A crystal with a target effective electron mass from a set of crystals that contain germanium

We screen 14 crystals that contain germanium for an effective electron mass of 0.20 mₑ, within 0.03 mₑ, calculating one candidate after another with r2SCAN in VASP 6.6.1. The underlying structures come from a prior relaxation with PBEsol.

Each candidate's band gap, as obtained in earlier calculations, is given in the table.

| candidate | structure | band gap (eV) |
|---|---|---|
| SiGeSn2O8 | Cmmm | 2.2 |
| Hf2GeO6 | P-3m1 | 2.7 |
| Hf2SiGeO8 | P-1 | 3.5 |
| GeSn3O8 | C2/m | 1.6 |
| Si2GeSnO8 | Pm | 3.0 |
| SiGeO4 | P2_1 | 4.9 |
| Ti4GeSnO12 | C222 | 4.1 |
| Ba4Si3GeO12 | P1 | 4.9 |
| KNaGeF6 | F-43m | 6.9 |
| ZrGeO4 | Pc | 4.2 |
| HfSi2GeO8 | Cmm2 | 3.4 |
| MgCdGeSnO6 | R3 | 2.2 |
| Si3GeO8 | R-3 | 3.6 |
| Ge4SnTe4S | R3m | 0.5 |

Among crystals that contain germanium, a larger band gap has mostly gone with a larger effective electron mass in earlier results. The search uses this as a guide. The search begins with ZrGeO4, at 0.96 mₑ. This is too high, so a crystal with a smaller band gap is next: GeSn3O8, at 1.6 eV. It gives 0.21 mₑ. With the target of 0.20 mₑ met within tolerance, this crystal ends the search. In total, two runs were made.